The aim here is to find the pressure at which the band gap of Si4SnC5 (R3m) reaches 0.950 eV within 0.008 eV, using PBE calculations in VASP 6.6.1. Runs are available at 0, 3, 6, 9 and 12 GPa and at no other settings, which means the setting in question can only be one of these.

Starting at 6 GPa, the calculation gives 0.987 eV. Being too high, this value calls for a second run to settle the direction, made at 0 GPa and giving 1.071 eV.

A linear estimate from the last two results places the target near 8.6 GPa. The closest setting available is 9 GPa, where the value is 0.946 eV. Since the value is within the tolerance, the search ends at this run, having used three runs in total.